### Finding the biaxial strain in the (001) plane that gives KFeSe2 (C2/c) a chosen density

Using the unnamed code with r2SCAN, we search for the biaxial strain in the (001) plane at which KFeSe2 (C2/c) reaches a density of 3.734 g/cm³, within 0.009 g/cm³. Calculations are available only at the following settings: -1, 0, +1 and +2 %.

The search begins at −1 %, where the result is 3.795 g/cm³. The value so far is too high. Since stretching a crystal usually lowers its density, the next setting should lie on the side this indicates, so we try 0 %. It gives 3.734 g/cm³. The result lies within the tolerance, so no further runs are needed.